Matching the in-plane stress of MnFe2Co (P2/m) to a target value through the biaxial strain in the (001) plane

The aim is an in-plane stress of -4.940 GPa for MnFe2Co (P2/m), within 0.700 GPa. The biaxial strain in the (001) plane required is searched for with PBE in the unnamed plane-wave code. Calculations are available for -2, -1, +1 and +2 % only.

The search is started at +1 %, which gives 2.863 GPa. It is known that more stretching needs more tensile stress. As the current value is too high, -1 % is run next and gives -3.328 GPa. The last step went the right way but not far enough, so -2 %, further on, is tried next. It gives -6.863 GPa. Neither -2 % nor -1 %, adjacent among the available settings, gives a result within the tolerance, although the target of -4.940 GPa lies between them. The closest result, -3.328 GPa, is obtained for -1 %. The target would be reached at about -1.5 % on a linear estimate.